Among 11 crystals that contain niobium, the target is a mean nearest-neighbour distance of 2.4811 Å to within 0.0200 Å. Calculations use PBEsol in the unnamed plane-wave code and treat one candidate at a time. Known values of mean atomic mass for all candidates:

```
candidate,mean atomic mass (u)
Nb2O5 (Pbam),37.97
Nb4Al3 (P6/mmm),64.65
TaNb3P4 (Pmm2),72.95
NbV3S8 (C2/m),41.85
TiNbO4 (Cm),34.13
Nb2Fe3Mo (R-3m),74.88
TiNbPC (P4/mmm),45.94
Hf3NbN4 (Cmmm),85.55
TiNbAsC (P4/mmm),56.93
NbVBC (P3m1),41.67
LaNbO4 (C2/m),49.30
```

The search draws on a trend seen earlier for crystals that contain niobium: a higher mean atomic mass mostly comes with a larger mean nearest-neighbour distance.

The first candidate is Nb2O5, with a mean nearest-neighbour distance of 1.8472 Å.

Too low. Next is Nb2Fe3Mo, whose mean atomic mass is higher at 74.88 u. Result: 2.5226 Å.

A linear estimate from the last two results points to a mean atomic mass near 72.61 u. The closest remaining candidate is TaNb3P4, at 72.95 u, with 2.4832 Å.

This crystal fits the requirement within the tolerance, which completes the search after three runs.